## Selecting from crystals of space group C2 by volume per atom

Calculations with PBE in VASP, done for one candidate at a time, are used to find which of 10 crystals of space group C2 has a volume per atom of 29.3 Å³, within 0.7 Å³.

Known values of mean atomic mass for all candidates:

| candidate | mean atomic mass (u) |
|---|---|
| Mg10TlCd | 46.7 |
| ScInSi2O7 | 29.8 |
| NdMn2P2 | 63.2 |
| SiSn2CO8 | 33.8 |
| AlIn7As2P6 | 72.9 |
| Hg5Te3Se2 | 154.4 |
| Al5Sb2P3 | 47.1 |
| Zn2GeP2Cl2 | 48.0 |
| Li4VSbO6 | 24.7 |
| InTlCu2Se2S2 | 83.5 |

In earlier results for crystals of space group C2, those with a higher mean atomic mass were mostly the ones with a larger volume per atom. This is used to pick the next candidate. For SiSn2CO8, the first candidate, the result is 14.3 Å³. Too low. Moving to a higher mean atomic mass, the next choice is InTlCu2Se2S2 (83.5 u), which yields 24.2 Å³. The next candidate, Hg5Te3Se2, has a higher mean atomic mass (154.4 u), as the last result was too low. It gives 34.3 Å³. In total, three runs were made. The results of those runs and the rule used to choose candidates suggest that the wanted crystal should have a mean atomic mass from 83.5 u to 154.4 u. No candidate left untried lies in that range. The closest result was 34.3 Å³, for Hg5Te3Se2.